Among 12 crystals of space group P3m1, we are looking for a band gap of 2.50 eV, within 0.09 eV, calculating one candidate after another with PBE0@PBE in GPAW 26.7.0. Before these calculations, we relaxed all structures with PBEsol. Here is the mean atomic mass of each candidate, which we already know:

```
candidate    mean atomic mass (u)
MgZn3O4                     35.56
Mg2Cd4Te3S3                 81.44
MgZn2AsP                    52.19
CaZnO2                      34.36
Al2InAsP2                   50.94
MgZn2CdO4                   41.43
Zn6CdHgS8                   60.11
Ga3InN4                     47.50
ZrSi4C5                     26.36
Cd2TeSe                    107.85
Al3SbAs2                    58.76
AlIn2Sb3                   103.65
```

In earlier results for crystals of space group P3m1, those with a higher mean atomic mass have tended to show a smaller band gap, and we use that to choose the next candidate.

Starting with MgZn2AsP, we get a band gap of 1.49 eV.

The value is too low, so we went for CaZnO2, which has a lower mean atomic mass of 34.36 u. It gives 4.77 eV.

From the last two points, a straight line suggests a mean atomic mass of about 46.70 u. We picked Ga3InN4, the closest remaining candidate at 47.50 u, and got 2.47 eV.

With that, we have found the crystal we wanted, and no further candidates need checking.